We determine, with PET-OMAD-S calculations in UPET, the pressure that brings the mean nearest-neighbour distance of TaNbC2 (P-6m2) to 2.0719 Å within 0.0030 Å. The available settings are limited to 0, 5, 10 and 20 GPa.

We start at 0 GPa, which gives 2.1270 Å.

So far the value is too high. The next setting, 5 GPa, is chosen on the side indicated by the fact that pressure usually brings the atoms closer together, and it gives 2.1115 Å.

The last two runs, joined by a straight line, point to about 17.8 GPa. At 20 GPa, the nearest available setting, the result is 2.0721 Å.

This meets the target of 2.0719 Å within the tolerance, and no further runs are needed.